Calculations with PET-OMat-S in UPET are used to identify which of 9 lanthanum-doped crystals has a change in volume per atom of -2.662 %, to within 0.300 %. They are done one candidate at a time.

Earlier calculations give the distance to the site's neighbours for each candidate, as shown below.

```
candidate   crystal structure                      defect  mean distance to neighbours (Å)
Ba3NaRu2O9           P6_3/mmc  La-doped, cell of 30 atoms                            2.914
MoN                    P6_3mc  La-doped, cell of 32 atoms                            2.392
Ba2TiNbO6              P4/mmm  La-doped, cell of 30 atoms                            2.849
BaCuRuAs2               I-4m2  La-doped, cell of 25 atoms                            3.352
Ba2H3NO6                P-62m  La-doped, cell of 24 atoms                            2.748
ScNbO4                   P2/c  La-doped, cell of 24 atoms                            2.390
SrPd5                  P6/mmm  La-doped, cell of 36 atoms                            3.364
Sr2ZrHfO6                I4/m  La-doped, cell of 40 atoms                            2.647
ZrSiC2                 P6_3mc  La-doped, cell of 32 atoms                            2.371
```

Among lanthanum-doped crystals, a larger distance to the site's neighbours has mostly been found together with a smaller change in volume per atom in earlier results. The search makes use of this. The search opens with La-doped Sr2ZrHfO6. Its change in volume per atom is -0.136 %. The result exceeds the target. The next candidate therefore has a larger distance to the site's neighbours: La-doped Ba3NaRu2O9 (2.914 Å), which gives -2.003 %. This is too high, so a crystal with a larger distance to the site's neighbours is chosen next: La-doped BaCuRuAs2, with a distance to the site's neighbours of 3.352 Å. It gives -2.688 %. The result falls within the tolerance, and the search among the crystals stops here after three runs.